Target: an ionisation energy of 5.93 eV, within 0.07 eV. Candidates: 9 films that contain cadmium. Each is calculated in turn with PBE in CP2K 2026.2. The crystal structures come from an earlier relaxation with PBEsol. The table below gives the band gap of every candidate. These values come from earlier calculations.

<table>
<tr><th>candidate</th><th>crystal structure</th><th>film</th><th>band gap (eV)</th></tr>
<tr><td>V2CdO6(010)</td><td>C2/m</td><td>5.3 Å</td><td>2.14</td></tr>
<tr><td>CdPbSeS(11-20)</td><td>R3m</td><td>4.2 Å</td><td>1.70</td></tr>
<tr><td>Cd4HgSe4S(11-20)</td><td>R3m</td><td>6.4 Å</td><td>1.44</td></tr>
<tr><td>CdPb3Te4(100)</td><td>C2/m</td><td>21.9 Å</td><td>0.59</td></tr>
<tr><td>HfCdAs2O8(100)</td><td>I-4m2</td><td>3.4 Å</td><td>2.00</td></tr>
<tr><td>ZnCdHgS3(11-20)</td><td>P3m1</td><td>8.0 Å</td><td>1.52</td></tr>
<tr><td>Cd5Se2S3(11-20)</td><td>R3m</td><td>8.4 Å</td><td>1.63</td></tr>
<tr><td>Cd4Te2SeS(010)</td><td>Cm</td><td>11.0 Å</td><td>1.26</td></tr>
<tr><td>CdS(10-10)</td><td>wurtzite</td><td>3.6 Å</td><td>2.07</td></tr>
</table>

Earlier results for films that contain cadmium show that a larger band gap mostly goes with a higher ionisation energy. This guides the choice.

CdPb3Te4(100) is calculated first. It gives 4.13 eV. Too low, so the search moves to a larger band gap. Cd5Se2S3(11-20) has 1.63 eV and gives 5.88 eV. This is the crystal searched for. The search ends.